### Choosing the biaxial strain in the (110) plane that gives GaCuS2 (I-42d) a wanted band gap

The task is to find the biaxial strain in the (110) plane that gives GaCuS2 (I-42d) a band gap of 0.872 eV. The result may differ from the target by 0.008 eV. Each run uses PBEsol in Quantum ESPRESSO. The only settings that can be computed are -3.6, -2.4, -1.2 and 0 %.

The first setting tried is 0 %. The calculation gives 0.812 eV. The first run was made at a setting at one end of the range, and its value was too low, so only settings on one side remain. The next run therefore uses −2.4 %, which gives 0.934 eV. A straight line through the two latest runs suggests about −1.2 %. The run is made at −1.2 %, the closest available setting. It gives 0.877 eV. The result falls inside the tolerance. The search is complete.